Search over biaxial strain in the (001) plane for a target density in Ti2Nb5 (C2/m)

We have been determining, by calculation with MACE-MPA-0 in MACE, which biaxial strain in the (001) plane gives Ti2Nb5 (C2/m) a density of 7.340 g/cm³ to within 0.006 g/cm³. Only the settings -2, -1, 0, +1 and +2 % were available for runs, and no values between them have been computed.

The first run, at 0 %, gave 7.402 g/cm³. Since stretching a crystal usually lowers its density, and the value found so far was too high, the search shifted to +1 %, where the result was 7.379 g/cm³. A linear estimate from the latest two points places the target at roughly +2.7 %, and the run at the nearest setting, +2 %, returned 7.339 g/cm³. Since this is within the tolerance, the search was complete.

For reference, every run mentioned above is collected in the following table in the order it was carried out.

```
strain (%),density (g/cm³)
0,7.402
1,7.379
2,7.339
```